# Adjusting the biaxial strain in the (001) plane to set the mean nearest-neighbour distance of TaWN2 (Pmm2)

Using r2SCAN in the unnamed code, we look for the biaxial strain in the (001) plane at which the mean nearest-neighbour distance of TaWN2 (Pmm2) equals 2.186 Å to within 0.002 Å. Only the settings -1.5, -0.75, 0, +0.75 and +1.5 % can be computed, and the search is restricted to these values.

We start at 0 % and obtain 2.201 Å. The result so far is too high, and stretching a crystal usually moves its atoms apart. On that basis the search continues with −1.5 %, which returns 2.181 Å. The target is now bracketed by −1.5 % and 0 %. A run at −0.75 %, in between, gives 2.192 Å. No setting reaches the target of 2.186 Å within the tolerance. The neighbouring settings −1.5 % and −0.75 % give results on either side of it, but neither is close enough. The closest is −1.5 %, with 2.181 Å. A straight line between the two results reaches the target at about −1.16 %.